Selecting from crystals that contain oxygen by band gap

The target is a band gap of 6.6 eV, within 0.2 eV. The candidates are 12 crystals that contain oxygen. Each run uses r2SCAN in the unnamed code on one candidate.

The candidates and their known mean atomic mass are listed below.

| candidate | mean atomic mass (u) |
|---|---|
| SiO2 (Pn-3m) | 20.0 |
| Ti3SiO8 (P1) | 25.0 |
| SnO2 (Cmm2) | 50.2 |
| Al2O3 (Pbcn) | 20.4 |
| BeSO4 (I-4) | 17.5 |
| CdIn2O4 (Fd-3m) | 58.0 |
| HfSi7O16 (P1) | 26.3 |
| HfCdO3 (cubic perovskite) | 67.8 |
| PbTiO3 (P4mm) | 60.6 |
| NiO2 (Fd-3m) | 30.2 |
| MgO (CsCl type) | 20.2 |
| MnO2 (rutile) | 29.0 |

The choice of candidates is guided by earlier results. For crystals that contain oxygen, those with a higher mean atomic mass mostly have a smaller band gap.

1. Candidate 1 is HfCdO3, with a band gap of 0.0 eV.
2. Too low a value calls for a lower mean atomic mass. The next candidate is Al2O3, at 20.4 u. The result is 6.6 eV.

The result matches the target of 6.6 eV within the tolerance. The search ends with this crystal.